The target is a band gap of 0.79 eV for PtSnSe4 (single layer), within 0.01 eV. We calculate with rev-vdW-DF2 in VASP to locate the biaxial strain in its plane that gives it. The structures come from a prior relaxation with PBEsol. Runs are available at -1.2, 0, +1.2 and +2.4 % and at no other setting.

The search begins at +1.2 %, which gives 0.86 eV. The result is too high. One point does not fix the direction, so we test 0 %, which yields 0.79 eV. This falls inside the tolerance, and no further run is needed.